Search among nitrogen-doped crystals for a target substitution energy

The substitution energy is calculated with PBEsol in VASP for one candidate at a time, until one of 16 nitrogen-doped crystals gives -1.5 eV within 0.3 eV.

From previous calculations, the change in volume per atom is available for each candidate. These values are given below.

| candidate | crystal structure | defect | change in volume (%) |
|---|---|---|---|
| Hf4BC3 | Pm-3m | N-doped, cell of 32 atoms | -1.07 |
| ReW2O9 | Cmmm | N-doped, cell of 24 atoms | 1.12 |
| ScCrC2 | P6_3/mmc | N-doped, cell of 32 atoms | -0.31 |
| CoPdSO | R3m | N-doped, cell of 28 atoms | -0.37 |
| Sr3AlO | Pm-3m | N-doped, cell of 40 atoms | 0.60 |
| HfSnO4 | Cmmm | N-doped, cell of 24 atoms | 1.10 |
| TaSiC2 | R3m | N-doped, cell of 28 atoms | -0.81 |
| LaCO | C2/m | N-doped, cell of 24 atoms | -1.26 |
| AlGaO3 | R3 | N-doped, cell of 40 atoms | 0.45 |
| Cd4SeS3 | P3m1 | N-doped, cell of 32 atoms | -2.93 |
| HfO2 | P4_2/mnm | N-doped, cell of 24 atoms | 0.84 |
| SiBi12O20 | I23 | N-doped, cell of 33 atoms | 0.73 |
| ZrO2 | P4_2/nmc | N-doped, cell of 24 atoms | 0.67 |
| MgZnO2 | Pm | N-doped, cell of 32 atoms | 0.55 |
| La2O3 | P-3m1 | N-doped, −1% biaxial strain in the (0001) plane, cell of 30 atoms | 0.47 |
| Sr2Sc2As2C | P-6m2 | N-doped, cell of 28 atoms | -0.86 |

Earlier results for nitrogen-doped crystals show that those with a larger change in volume per atom mostly have a higher substitution energy. This is used to guide the choice of candidates.

The search starts with N-doped AlGaO3, for which 5.0 eV is obtained. Since the value is too high, N-doped LaCO is calculated next for its smaller change in volume per atom of -1.26 %. The result is -1.4 eV. With two runs made in total, this crystal is identified as the one sought.